## Determination of the share of Zn replaced by Mg that gives Zn6Al3GaO12 (Cm) a prescribed Debye temperature

Calculations with MACE-MPA-0 in MACE are used to find the share of Zn replaced by Mg at which the Debye temperature of Zn6Al3GaO12 (Cm) comes to 548.76 K, allowing a deviation of 2.00 K. It should be understood that results can be obtained solely at 16.7, 50, 83.3 and 100 %.

A first calculation at 16.7 % yields 498.42 K. The next run uses 83.3 % and gives 543.39 K. It was chosen because the first run, at a setting at one end of the range, had given a value that was too low, which left only settings on one side. Although the change moved toward the target, it fell short, so the search proceeds further, to 100 %. The result there is 548.99 K. This result agrees with the target of 548.76 K within the tolerance, and the search ends after three runs. If one interpolates between the runs, the setting for exactly 548.76 K is about 99.3 %.